Using HSE06@PBE in GPAW, we calculate the minimum direct gap of candidates from a set of 9 crystals that contain magnesium, one at a time, until one lies within 0.09 eV of 2.69 eV. Before running these calculations, we relaxed all structures with PBE. Before starting, here is the mean atomic mass of every candidate, taken as known.

```
candidate  structure  mean atomic mass (u)
MgNb2O6         Cmmm                    34
MgIn4CdO8      F-43m                    52
MgCdTe2          R3m                    98
Ca2MgCdO4       P3m1                    35
MgCd2Te2S       Imm2                    89
BaMg2P2        P-3m1                    50
Mg5ZnO6         C2/m                    24
Mg2SiSnN4        I-4                    31
Sr2MgTeO6      Fm-3m                    42
```

The choice is guided by what earlier results show for crystals that contain magnesium: where the mean atomic mass is higher, the minimum direct gap is mostly smaller.

1. The first candidate is MgCdTe2, and its minimum direct gap comes out as 1.93 eV.
2. Since the result is too low, the next candidate should have a lower mean atomic mass. We take MgCd2Te2S (89 u) and get 1.56 eV.
3. The result for MgCd2Te2S breaks the rule of thumb, a reminder that the mean atomic mass is not the only factor. The search continues. Since the result is too low, the next candidate should have a lower mean atomic mass. We take MgIn4CdO8 (52 u) and get 2.78 eV.

MgIn4CdO8 meets the target with 2.78 eV, after three runs.